Finding a given minimum direct gap among sheets that contain selenium

Goal: a minimum direct gap of 2.153 eV, within 0.060 eV, among 11 sheets that contain selenium. Method WC, program Quantum ESPRESSO, one crystal per run. Candidates with their mean nearest-neighbour distance, as calculated before:

| candidate | mean nearest-neighbour distance (Å) |
|---|---|
| Bi2Se3 | 2.89 |
| BiAsTe2Se | 2.90 |
| GeSe | 2.51 |
| GaSe | 2.45 |
| Al2SeS | 2.38 |
| InSbTe2Se | 2.92 |
| ScSbTe2Se | 2.87 |
| WMoSe4 | 2.52 |
| ScAsTeSe2 | 2.71 |
| InBiTe2Se | 2.94 |
| ZrHfTiSe6 | 2.58 |

Guide for the search: in earlier results for sheets that contain selenium, minimum direct gap mostly falls as mean nearest-neighbour distance rises, a larger mean nearest-neighbour distance going with a smaller minimum direct gap.

Run 1, Bi2Se3: minimum direct gap 1.226 eV. To bring the result up, WMoSe4 is calculated next, with a smaller mean nearest-neighbour distance of 2.52 Å. It gives 1.546 eV. This is too low, so the next candidate has a smaller mean nearest-neighbour distance: Al2SeS, with 2.38 Å. It gives 2.615 eV. Linear estimate puts the mean nearest-neighbour distance at about 2.44 Å, so GaSe (2.45 Å) is next. It gives 2.178 eV. Accepted as the crystal looked for. Total: four runs.